For Al4SiGeS10 (Pmn2_1), we search for the biaxial strain in the (001) plane that yields a band gap of 3.102 eV, allowing a deviation of 0.010 eV. Each trial is a calculation with HSE06@PBE in GPAW. Before these calculations, the crystal structures had been relaxed with a different method, namely PBE. A run is possible at each of -0.8, 0, +0.8 and +1.6 %, and these are the only settings we can use.

We begin at 0 %, where the calculation yields 3.022 eV. This is too low, and a single run does not tell us which way to move, so a second run is made at +0.8 %. It gives 2.938 eV. A linear estimate from the last two runs places the target at roughly -0.76 %, so the next run is at the nearest available setting, -0.8 %. It gives 3.100 eV. Since this is within the tolerance, no further runs are needed, and the search ends after three runs.